Finding the pressure that gives Si3GeO8 (C2/m) a chosen lattice parameter a

Here the task is to find the pressure that brings the lattice parameter a of Si3GeO8 (C2/m) to 8.563 Å, with a tolerance of 0.003 Å. The runs are done with rigid-ion Morse in LAMMPS. For this question I work with the settings 0, 2, 4 and 6 GPa only, because those are the ones at which a run can be done.

To start, I take 0 GPa and get 8.613 Å. The value so far is too high. Since pressure usually shortens the lattice parameters, I move to 2 GPa, which gives 8.587 Å.

The linear estimate from the last two runs is about 3.8 GPa. The nearest setting I can use is 4 GPa, and there I obtain 8.564 Å. That is within the tolerance, so I stop here.